# Screening crystals that contain gallium by minimum direct gap

I searched 15 crystals that contain gallium for a minimum direct gap of 1.58 eV, with a tolerance of 0.10 eV, calculating one candidate at a time with WC in Quantum ESPRESSO 7.5. For the structures I used PBE relaxations done in advance, with a different method from the one used here. These are the candidates and their mean atomic mass, which I already had.

| candidate | structure | mean atomic mass (u) |
|---|---|---|
| AlGaBN3 | P3m1 | 24.9 |
| GaInN2 | Cm | 53.1 |
| GaInN2 | Pmc2_1 | 53.1 |
| Ga2S3 | Cc | 47.1 |
| Y2AlGaN4 | P3m1 | 41.3 |
| LuScAlGaO6 | Cm | 41.3 |
| Ga2InBN4 | Pm | 40.1 |
| K2Li3GaO4 | P2_1/c | 23.3 |
| Sc2AlGaB2N6 | Cm | 24.4 |
| AlGa5N6 | P31m | 38.3 |
| ScGa2InO6 | R3 | 39.5 |
| AlGa2InO6 | Cm | 37.7 |
| YGa2InO6 | R3 | 43.9 |
| ScAlGaBiO6 | R3 | 44.7 |
| GaN | zinc blende | 41.9 |

In earlier results for crystals that contain gallium, the ones with a higher mean atomic mass mostly had a smaller minimum direct gap, which is what I used here.

1. The first run, on ScGa2InO6, gives 2.58 eV.
2. With the value too high, the next candidate is Ga2S3, with a higher mean atomic mass (47.1 u). It yields 1.55 eV.

So this crystal is the answer, after two runs.